Finding a match in transverse speed of sound among crystals of space group P-4m2 that contain phosphorus

The question is which of 13 crystals of space group P-4m2 that contain phosphorus has a transverse speed of sound of 3.107 km/s, within 0.090 km/s. I calculated the transverse speed of sound with SevenNet-l3i5 in SevenNet 0.13.0, one candidate at a time.

These are the volume per atom values from earlier calculations, one per candidate:

| candidate | volume per atom (Å³) |
|---|---|
| AlBP2 | 14.9 |
| Al2SbP | 25.4 |
| Th2AsPTe2 | 27.0 |
| GaInP2 | 23.5 |
| In3AuP2Te2 | 30.3 |
| CdPbP2 | 28.4 |
| GaBP2 | 15.1 |
| Al3GaSb2P2 | 24.9 |
| In4Sb3P | 34.0 |
| Ga2SbP | 24.9 |
| In2SbP | 31.4 |
| LiIn3P2Te2 | 30.0 |
| Al4AsP3 | 21.4 |

Among crystals of space group P-4m2 that contain phosphorus, the earlier data show volume per atom and transverse speed of sound mostly moving in opposite directions: a larger volume per atom usually means a lower transverse speed of sound. The choice of candidates follows that.

I started with Ga2SbP, which gives 2.493 km/s.

The value falls short, so the search moves to a smaller volume per atom. Al4AsP3, with 21.4 Å³, comes out at 3.822 km/s.

From the last two results, a linear estimate gives a volume per atom of about 23.3 Å³. Of the remaining crystals, GaInP2 is nearest with 23.5 Å³. Its result is 2.950 km/s.

After three runs, I have to report that the search came up empty. The results and the search rule both point to a volume per atom somewhere between 21.4 Å³ and 23.5 Å³, and there's no untried candidate in that interval. GaInP2's value of 2.950 km/s was the nearest we got.